Here the question is which crystal among 15 crystals that contain oxygen reaches a Debye temperature of 399.3 K, within 9.0 K. We calculate the Debye temperature candidate by candidate with SevenNet-0 in SevenNet 0.13.0.

Before starting, we gather the volume per atom of each candidate from earlier calculations in the following table.

```
candidate    structure  volume per atom (Å³)
HfGeO4            P2_1                 25.62
La2AlBiO6          R-3                 14.25
Li2NbAsO6           R3                 10.90
MgGeO3              Cm                 11.27
La3Y3Nb2O14         Pm                 14.44
LiZnPO4           Pnma                 10.53
Mg4Zn3NiO8        P3m1                 12.24
Y2ScBiO6            R3                 14.70
In2SiO5           Pnma                 13.91
GaBi3O6             R3                 14.94
Ba2TiPbO6        Fm-3m                 14.68
BaSrHfSnO6        P2/m                 14.38
Ca2AuBrO2         R-3m                 20.69
La2NbVO8           I-4                 14.19
ZrTiMn2O6           R3                 11.92
```

The choice of candidates is guided by earlier results for crystals that contain oxygen, in which a larger volume per atom mostly comes with a lower Debye temperature. We begin the search with MgGeO3, obtaining a Debye temperature of 481.9 K. Since we are above the target, the next candidate should have a larger volume per atom. We choose GaBi3O6, whose volume per atom is 14.94 Å³, and get 195.0 K. A straight line through the last two results puts the target at a volume per atom of about 12.33 Å³. Nearest remaining: Mg4Zn3NiO8 (12.24 Å³), which gives 446.2 K. The result lies above the target. Following the rule of thumb, we pick a crystal whose volume per atom is larger, namely La2AlBiO6 (14.25 Å³), and obtain 296.5 K. Because the value is below the target, we look for a smaller volume per atom and take In2SiO5 (13.91 Å³). Its result is 402.5 K. So In2SiO5 is the crystal we were looking for, with a value of 402.5 K, found after five runs.